# The elastic constant C13 we want: a search through crystals that contain zirconium

You want to know which of 12 crystals that contain zirconium comes to an elastic constant C13 of 44.4 GPa, give or take 2.0 GPa. I work through them one at a time with PET-OMat-S in UPET.

From earlier calculations, the candidates have the following values of formation energy.

| candidate | structure | formation energy (eV/atom) |
|---|---|---|
| Zr2TiNbN4 | P4/mmm | -1.547 |
| ZrNb2CN2 | I4/mmm | -0.998 |
| ZrPdSi2 | P4/mmm | -0.567 |
| ZrTiCr2N4 | P4/mmm | -1.059 |
| MgZrHg6 | P-6m2 | -0.042 |
| Zr2FeRuSe2 | R3m | -0.567 |
| ZrCo6SiGe5 | P-6m2 | -0.376 |
| ScZrMnCo | P4mm | -0.184 |
| Zr3Sn3N8 | R3 | -0.573 |
| Zr4Al2CN | P-3m1 | -0.915 |
| ZrCo6SiGe5 | P6mm | -0.361 |
| Zr6AlSiC4 | P-6m2 | -0.834 |

The choice follows a trend from earlier results for crystals that contain zirconium: a higher formation energy mostly comes with a lower elastic constant C13.

For ZrPdSi2, the first candidate, the elastic constant C13 comes out at 100.3 GPa. Since the result lies above the target, I pick ScZrMnCo, whose formation energy is higher at -0.184 eV/atom. It gives 58.7 GPa. A linear estimate places the target at a formation energy near -0.052 eV/atom. Among the remaining crystals, MgZrHg6 with -0.042 eV/atom is closest. It gives 43.8 GPa. This meets the target 44.4 GPa within the tolerance, and the search ends with this crystal.